We look for the share of P replaced by N at which the transverse speed of sound of AlP (zinc blende) reaches 4.3 km/s, within 0.1 km/s, and answer this with PET-OMAD-S calculations in UPET. At present the workflow accepts just the settings 0, 25, 50, 75 and 100 %.

The first run, at 50 %, gives 4.9 km/s. Too high so far. To learn which way to go, we add a run at 25 %, which gives 4.5 km/s. The last step goes the right way but not far enough, so we continue to 0 %. It gives 4.3 km/s. The run at 0 % gives 4.3 km/s and meets the target of 4.3 km/s. The search takes three runs.